## Biaxial strain in the (001) plane and the volume per atom of AlInO3 (Cm)

Question: at which biaxial strain in the (001) plane does the volume per atom of AlInO3 (Cm) reach 10.62 Å³, within 0.02 Å³? Calculations with LDA in VASP answer it. The set of possible settings is fixed. It consists of -3, -2, -1 and 0 %.

A first calculation at 0 % yields 10.78 Å³. Because stretching a crystal usually gives it more volume and the current value is too high, the next setting to try is −1 %. This yields 10.62 Å³. The result is close enough to the target 10.62 Å³. No further run is needed.